# Matching a target net spin moment per atom among crystals of space group P4/mmm

We look for a net spin moment per atom of 0.337 μB, within 0.040 μB, among 11 crystals of space group P4/mmm. Each candidate is calculated in turn with PBE in the unnamed code. The table below collects the density of states near the Fermi level for every candidate, as found in earlier calculations.

\begin{tabular}{lr}
\hline
candidate & DOS within 0.2 eV of the Fermi level (states/eV per atom) \\
\hline
Ca2TiRuO6 & 0.336 \\
MnAl2Ni & 0.455 \\
MnFeW2 & 1.099 \\
MnNi3 & 1.818 \\
MnAl2Co & 0.435 \\
VAl2Ge & 0.587 \\
Fe4Co3Pd & 0.949 \\
Nb2MnFe & 0.788 \\
MnCoNi6 & 1.140 \\
Fe2SnPbO6 & 0.386 \\
Ba2MoGeO6 & 0.243 \\
\hline
\end{tabular}

In previous results for crystals of space group P4/mmm, the net spin moment per atom is mostly larger when the density of states near the Fermi level is higher. That trend guides which candidate to try.

First calculated: Fe4Co3Pd, giving 2.134 μB. Since the value lies above the target, we take Ba2MoGeO6, whose density of states near the Fermi level is lower at 0.243 states/eV per atom. Its result is 0.094 μB. A linear estimate through the last two points gives a density of states near the Fermi level of about 0.327 states/eV per atom. The remaining crystal closest to that is Ca2TiRuO6, at 0.336 states/eV per atom. It comes out at 0.071 μB. Ca2TiRuO6 does not follow the rule of thumb: its result is further from the target. Other factors besides density of states near the Fermi level play a part, so we go on. Since the value lies below the target, we take VAl2Ge, whose density of states near the Fermi level is higher at 0.587 states/eV per atom. Its result is 0.327 μB. So this crystal meets the target 0.337 μB, and no further candidates need to be checked.